### Choosing one of the crystals of space group Amm2 by its density

The question here was which of the 11 crystals of space group Amm2 reaches a density of 4.90 g/cm³ to within 0.40 g/cm³. I used PET-OMat-S in UPET 0.3.1 and calculated the candidates one after the other. I started from the known mean atomic mass of the candidates, listed below.

```
candidate     mean atomic mass (u)
IrRu4W                         130
MgScGe2                         54
Al5CoNiPt2Ru                    74
Fe5NiGeSn                       66
Zr2TiTaN2                       73
TiNbGe4                         72
Ti2TaCo3Ge3                     75
Mg6AgSb                         47
Al2GaIn5P8                      59
ZrTi7N4                         40
Co5IrWMo                        96
```

My choice was guided by a trend in earlier results for crystals of space group Amm2: those with a higher mean atomic mass mostly also have a higher density.

My first calculation was for Zr2TiTaN2, with a result of 8.34 g/cm³. Since the result was above the target, I moved to a lower mean atomic mass and tried Mg6AgSb (47 u), which gave 3.50 g/cm³. I drew a straight line through my last two results, which reaches the target at a mean atomic mass of roughly 55 u. I therefore chose MgScGe2, whose mean atomic mass is 54 u, and got 4.56 g/cm³. I took this crystal as the answer, having made three runs.